## Films that contain indium: looking for a given surface energy

Out of 11 films that contain indium, we want one whose surface energy comes to 0.702 J/m², with a tolerance of 0.030 J/m². The surface energy is computed with r2SCAN in VASP, one candidate after another. Here are the mean nearest-neighbour distances of the candidates, all from earlier calculations.

| candidate | crystal structure | film | mean nearest-neighbour distance (Å) |
|---|---|---|---|
| Ga2InAs3(010) | Imm2 | 18.7 Å | 2.4742 |
| InP(11-20) | wurtzite | 6.2 Å | 2.5253 |
| GaIn2SbAs2(100) | Imm2 | 6.5 Å | 2.5540 |
| Sc3In2N5(010) | Immm | 4.5 Å | 2.1934 |
| Li2InNi(110) | F-43m | 10.8 Å | 2.5797 |
| LiIn(110) | CsCl type | 9.4 Å | 2.9716 |
| InGaZnO4(11-20) | R3m | 6.6 Å | 1.9374 |
| In4CdP4Se(11-20) | R3m | 4.2 Å | 2.4862 |
| Al2InSb3(100) | Imm2 | 4.4 Å | 2.6535 |
| AlIn2AsP2(010) | Cm | 4.1 Å | 2.3869 |
| InAs(110) | zinc blende | 4.3 Å | 2.5889 |

For films that contain indium, earlier results suggest that the mean nearest-neighbour distance and the surface energy move in opposite directions: a larger mean nearest-neighbour distance mostly means a lower surface energy. The choice of candidate follows this rule. The first candidate is GaIn2SbAs2(100), and its surface energy comes out as 0.590 J/m². Since the result is too low, the next candidate should have a smaller mean nearest-neighbour distance. We take Ga2InAs3(010) (2.4742 Å) and get 0.676 J/m². This is the crystal we were looking for, so the search stops here.